We look for the share of Ni replaced by Pd that brings the volume per atom of Ni (fcc) to 13.541 Å³, allowing a tolerance of 0.200 Å³. The calculations use PBEsol in VASP 6.6.1. Calculations are available only at 0, 25, 50, 75 and 100 %, so the answer has to be one of these settings.

Starting at 50 %, we find 12.603 Å³. This is too low, and a single run does not tell us which way to move, so a second run is made at 0 %. It gives 10.371 Å³. The linear estimate from the last two runs is about 71 %. The nearest setting we can use is 75 %, giving 13.617 Å³. This lies within the tolerance, so 13.541 Å³ counts as reached after three runs in total.